The question is at which thickness of a film with (110) faces the minimum direct gap of InAgSe2 (I-42d) comes to 1.436 eV, within 0.040 eV. It is settled by r2SCAN calculations run in GPAW 26.7.0. We can run at 4.3, 6.4, 8.6 and 10.7 Å, nothing in between.

At 6.4 Å the result is 1.727 eV. That is too high, and one run does not show which way to go, so a second run is made at 10.7 Å. It gives 1.304 eV.

The results at 6.4 Å and 10.7 Å bracket the target. A run at 8.6 Å, in between, gives 1.416 eV. This is within the tolerance, so the search ends.